For GaTlBi2 (P4/mmm), we seek the pressure at which the lattice parameter a equals 4.750 Å within 0.007 Å, using PBE calculations in VASP 6.6.1. For reference, the available settings are 0, 1.5, 3 and 6 GPa, and no others.

We begin at 0 GPa, which gives 4.835 Å. It is known that pressure usually shortens the lattice parameters. With the current value too high, the next setting to try is 1.5 GPa, which yields 4.790 Å. A linear estimate based on the two most recent runs points to about 2.8 GPa. Running at the nearest setting, 3 GPa, gives 4.751 Å. This lies within the tolerance, so the search ends after three runs.